**Finding the share of Ca replaced by Pb at which CaTe (rock salt) attains a chosen Young's modulus**

I sought the share of Ca replaced by Pb at which the Young's modulus of CaTe (rock salt) reaches 54.0 GPa within 0.6 GPa, using PET-OMAD-S calculations in UPET 0.3.1. Calculations can be carried out only at the following settings: 0, 25, 50, 75 and 100 %.

My first run used 0 % and gave a value of 63.9 GPa. Starting from an extreme setting gave a value that was too high. With every remaining setting on one side, 25 % was tried next, and the result was 58.2 GPa.

A straight line through the last two runs reaches the target at about 43 %. The nearest available setting is 50 %, which gave 55.5 GPa. The last two runs, joined by a straight line, point to about 64 %. At 75 %, the closest available setting, I obtained 54.1 GPa. This lies within the tolerance around the target of 54.0 GPa, so I ended the search after four runs.